Here is our question. Which of 8 crystals of three elements has a maximum zone-centre phonon frequency without LO shift of 449 cm⁻¹, within 30 cm⁻¹? We calculate the maximum zone-centre phonon frequency without LO shift for one candidate at a time, using PBEsol in Quantum ESPRESSO.

Here is a table of the volume per atom for all candidates. The values come from earlier calculations.

| candidate | structure | volume per atom (Å³) |
|---|---|---|
| HfNb2C | P6_3/mmc | 15.751 |
| BaAl2Te4 | I422 | 33.986 |
| HfSi5N8 | I-4 | 10.450 |
| SrCa2Sb2 | P-3m1 | 35.036 |
| NaCO2 | P2_1/c | 11.921 |
| InAlSb2 | I-42d | 31.591 |
| Ca2AuAs | Heusler | 22.765 |
| MgCdO2 | Pmmn | 11.286 |

For crystals of three elements, a larger volume per atom mostly goes with a lower maximum zone-centre phonon frequency without LO shift. Earlier results show this. It helps us pick the next candidate.

First we calculate HfSi5N8. The result is 960 cm⁻¹. The value lies above the target. The next candidate should have a larger volume per atom. Ca2AuAs has 22.765 Å³, and it gives 195 cm⁻¹. A linear estimate from the last two results places the target near a volume per atom of 18.676 Å³. The closest remaining candidate is HfNb2C, at 15.751 Å³, giving 633 cm⁻¹. After three runs, the search has not found the crystal it was looking for. The search rule and the results so far both point to a volume per atom between 15.751 Å³ and 22.765 Å³. We checked the remaining candidates against this range. None of them falls inside it. For comparison, the closest result was 633 cm⁻¹, for HfNb2C.